### Progress on matching a set band gap among crystals of space group R3

Our aim was to identify, among 10 crystals of space group R3, a crystal with a band gap of 5.0 eV to within 0.1 eV. Each candidate's band gap was calculated in turn with PBE0 in the unnamed plane-wave code. We took the crystal structures as relaxed earlier with PBE. We started from the known mean atomic mass of all candidates, given in the table below.

```
candidate       mean atomic mass (u)
ScHfTiCuO6                     43.09
Mg2SiSnO6                      29.14
Na3LiNb2Sb2O12                 34.86
HfZnFe2O6                      45.16
Sc2AlGaO6                      28.26
HfTiGaCuO6                     45.56
AlGaIn2O6                      42.23
HfTiInCuO6                     50.07
AlGa3O6                        33.21
HfTiAlCuO6                     41.29
```

Since earlier work on crystals of space group R3 found that a higher mean atomic mass usually accompanies a smaller band gap, the candidates were chosen with this in mind. The search opened with HfTiGaCuO6, which gave 3.1 eV. With the value below the target, we moved to Na3LiNb2Sb2O12, whose mean atomic mass of 34.86 u is lower, and found 4.8 eV. Following a straight line through the previous two results, we looked for a mean atomic mass near 33.60 u. The best match left was AlGa3O6, with 33.21 u, and it gave 5.5 eV. Taken together, the results so far and the rule that guided the search place the wanted crystal at a mean atomic mass between 33.21 u and 34.86 u, yet none of the untried candidates falls in that range, so the search ends here without a match. The closest result was that of Na3LiNb2Sb2O12, at 4.8 eV.